**Finding the strain along [001] under uniaxial stress that gives MgZnO2 (Pmmn) the wanted density**

We want the strain along [001] under uniaxial stress at which MgZnO2 (Pmmn) has a density of 5.01 g/cm³, within 0.01 g/cm³. The calculations for this are done with PBE in VASP. For this question, the runs are limited to 0, +1.2, +2.4 and +3.6 %. Other settings cannot be computed here.

We start at 0 % and get 5.10 g/cm³. So far the value is too high. Here some physics helps: stretching a crystal usually lowers its density. Following that, we try +1.2 % and get 5.07 g/cm³. The linear estimate from the last two runs is about +3.6 %. The closest setting we can use is +3.6 %, which gives 5.01 g/cm³. Good, that lies within the tolerance of the target value. The search ends here.